I search for the biaxial strain in the (100) plane that brings the density of TaNbAs2 (Imm2) to 9.96 g/cm³ ± 0.01 g/cm³, calculating with r2SCAN in GPAW. Runs are available at 0, +0.8, +1.6 and +2.4 % and at no other settings.

Starting at +2.4 %, I get 9.79 g/cm³. My current result is too low, and stretching a crystal usually lowers its density. I therefore chose +1.6 % and obtained 9.88 g/cm³. From a straight line through the last two points, the target lies at roughly +0.89 %. I use +0.8 % and get 9.96 g/cm³. It matches the target of 9.96 g/cm³ within the tolerance. Search complete.

For reference, I give the full list of runs in the order in which they were carried out.

```
strain (%)	density (g/cm³)
2.4	9.79
1.6	9.88
0.8	9.96
```